# Pressure needed for a given minimum direct gap of CdSe (wurtzite)

Which pressure gives CdSe (wurtzite) a minimum direct gap of 1.30 eV, within 0.01 eV? Runs with r2SCAN in VASP are used to find it. Before these calculations, all structures had been relaxed with LDA. Runs are available only at 0, 2, 4 and 6 GPa.

At 6 GPa, the first run gives 1.42 eV. The starting setting was the most extreme one available. Its value exceeded the target. Settings on the far side do not exist, so the search moved the other way. With 2 GPa, the value is 1.30 eV. The search finished after two runs. The last result is within the tolerance.